The question is which share of La replaced by Y brings the mean nearest-neighbour distance of LaCuO2 (R-3m) to 1.9410 Å, within 0.0020 Å. Calculations with PBEsol in VASP answer it. Runs are possible only at 0, 33.3, 66.7 and 100 %.

First setting: 0 %. Result: 1.9520 Å. The first setting lay at the edge of the range. The resulting value was too high. The search could only continue in one direction. It continued with 33.3 %. The value there is 1.9416 Å. This is within the tolerance. The search ends.